Which of 13 films that contain indium has a surface energy of 0.74 J/m², within 0.04 J/m²? The surface energy is calculated with MACE-MPA-0 in MACE 0.3.16, one candidate at a time.

Values of mean nearest-neighbour distance from prior calculations are available for all candidates:

| candidate | crystal structure | film | mean nearest-neighbour distance (Å) |
|---|---|---|---|
| ScInO3(11-20) | R3c | 8.1 Å | 2.07 |
| AlGaInAs3(010) | Imm2 | 10.4 Å | 2.50 |
| AlInAs2(11-20) | R3m | 8.4 Å | 2.51 |
| In5AsP4(100) | I-4m2 | 6.4 Å | 2.55 |
| GaIn2SbAs2(100) | Imm2 | 6.5 Å | 2.57 |
| AlGa2InP4(010) | Cm | 4.0 Å | 2.34 |
| Sc2InN3(10-10) | P-3m1 | 5.6 Å | 2.03 |
| Al2GaInP4(010) | Cm | 9.8 Å | 2.37 |
| InAlN2(110) | P4/mmm | 8.8 Å | 2.11 |
| Ga3InN4(010) | Cm | 8.3 Å | 1.94 |
| InNi2Sb(100) | Pmn2_1 | 3.8 Å | 2.50 |
| AlIn2Cu3O6(100) | C2/m | 15.2 Å | 1.91 |
| InNiCu(11-20) | P3m1 | 6.3 Å | 2.59 |

Previous calculations on films that contain indium show a tendency for the surface energy to be lower when the mean nearest-neighbour distance is larger, and this informs the selection.

1. First, AlGaInAs3(010) is calculated, giving 0.54 J/m².
2. As the value is below the target, Al2GaInP4(010) is tried next, having a smaller mean nearest-neighbour distance (2.37 Å). It yields 0.72 J/m².

This crystal is the one sought, and the search ends here.